Which of 12 crystals that contain lead has a longitudinal speed of sound of 2.86 km/s, within 0.10 km/s? Candidates are calculated one by one, using MACE-MPA-0 in MACE 0.3.16. The following table gives the known mean atomic mass for every candidate.

```
candidate                  mean atomic mass (u)
HfPbO3 (cubic perovskite)                 86.74
Cd2Pb3SeS4 (R3m)                         105.36
Ba3Zr2PbO9 (P-3m1)                        63.04
Ba3Nb2PbO9 (P-3m1)                        63.27
Ge3SnPb3C (Amm2)                         121.28
Ru3PbO8 (C2/m)                            53.20
Si4Ge3Sn2Pb2C5 (Pm)                       65.13
SrSn2Pb (P4/mmm)                         133.06
Hg2GePbO6 (R-3)                           77.70
Pb8Te6SeS (P-1)                          158.39
Ba2Zr4SnPbO12 (Amm2)                      57.87
Si6SnPb (P-42m)                           61.80
```

Past results for crystals that contain lead suggest that a higher mean atomic mass mostly means a lower longitudinal speed of sound, and this is used to guide the search.

First candidate: Ru3PbO8, giving a longitudinal speed of sound of 5.82 km/s. Since the value is too high, the search moves to a higher mean atomic mass and takes SrSn2Pb (133.06 u), which yields 2.85 km/s. This crystal fits the target, and the search stops here.